# Search over share of Ir replaced by Co for a specified lattice parameter a of NbIr3 (Cu3Au type)

The aim is to find the share of Ir replaced by Co that brings the lattice parameter a of NbIr3 (Cu3Au type) to 3.896 Å, within a tolerance of 0.002 Å. The calculations are carried out with r2SCAN in VASP. Only the settings 0, 4.17, 8.33 and 16.67 % were available for the calculations.

Starting at 8.33 %, the calculation yielded 3.885 Å. As the value is too low and the direction is not yet known, a second point was calculated at 16.67 %. The result was 3.867 Å.

A straight line through the last two runs reaches the target at about 3.2 %. The nearest available setting, 4.17 %, gave 3.895 Å. This result falls within the accepted tolerance around the target of 3.896 Å. No further setting was tested.